**Screening crystals with the zinc-blende structure for a chosen band gap**

In this exercise, the band gap of 13 crystals with the zinc-blende structure is calculated candidate by candidate with revPBE in FLEUR, until one is found at 1.409 eV within 0.100 eV. The structures on which these results rest had been relaxed with PBEsol beforehand. We have at our disposal the mean atomic mass of each candidate, listed in the table below.

| candidate | mean atomic mass (u) |
|---|---|
| HgTe | 164.09 |
| ZnSe | 72.18 |
| CdS | 72.23 |
| ZnS | 48.72 |
| GaP | 50.35 |
| GaAs | 72.32 |
| LuS | 103.52 |
| MgO | 20.15 |
| BeS | 20.54 |
| ZnTe | 96.49 |
| CuO | 39.77 |
| ZnO | 40.69 |
| AlAs | 50.95 |

Since earlier results for crystals with the zinc-blende structure show that a higher mean atomic mass mostly accompanies a smaller band gap, we let the mean atomic mass guide the choice.

Starting with GaP, we obtain 1.655 eV. This is too high, so a crystal with a higher mean atomic mass is taken next: AlAs, with a mean atomic mass of 50.95 u. It gives 1.516 eV. Since the value is too high, the next candidate should have a higher mean atomic mass. We choose ZnSe (72.18 u), which gives 1.471 eV. This crystal is therefore the one sought, and the search ends here.